Task: among 10 crystals that contain antimony, find one with a volume per atom of 14.771 Å³ ± 0.400 Å³. Each candidate is calculated separately with PET-OMat-S+D3(BJ) in UPET. The candidates and their known mean atomic mass:

| candidate | structure | mean atomic mass (u) |
|---|---|---|
| GaSbTeSe2 | R3m | 95.4 |
| Sb4Te3Se2S | Cm | 106.0 |
| Sb3AsTe4Se2 | R3m | 110.9 |
| SbI3 | P-31m | 125.6 |
| MgCdSn2Sb4 | I-4 | 107.6 |
| Ga5Sb4As | I-4 | 91.1 |
| Ga3In3SbP5 | P31m | 69.2 |
| Sc2Al2GaSb5 | Cm | 82.2 |
| Co2SbAsS2 | P2_1 | 63.1 |
| BiSb3Te6 | R3m | 134.0 |

In earlier results for crystals that contain antimony, mean atomic masses and volumes per atom mostly rise together: a higher mean atomic mass, a larger volume per atom. The selection follows this trend.

The calculation for GaSbTeSe2, the first candidate, yields 25.215 Å³. Too high, so next comes a crystal with a lower mean atomic mass: Co2SbAsS2, at 63.1 u. It gives 15.021 Å³. This is the crystal that was looked for. Total: two runs.